## MnFeTe2 (P-3m1): the thickness of a film with (10-10) faces that gives the wanted density of states near the Fermi level

The aim is a density of states near the Fermi level of 0.810 states/eV per atom for MnFeTe2 (P-3m1), within 0.010 states/eV per atom. The thickness of a film with (10-10) faces required is searched for with LDA in VASP. The geometries were taken from an earlier relaxation with PBEsol. No settings other than 3.5, 7, 10.6 and 14.1 Å were considered in the runs.

A first run at 7 Å gives 0.851 states/eV per atom.

This is too high, and the direction of the required change is not known from one run, so a second run is made at 3.5 Å. It gives 1.398 states/eV per atom.

The direction was wrong, so the setting is changed to 10.6 Å, on the opposite side. At 10.6 Å, 0.842 states/eV per atom is obtained.

The direction was correct, though the target was not yet reached. At 14.1 Å, further along, 0.813 states/eV per atom is obtained.

With this, the tolerance is satisfied. In total, four runs were made.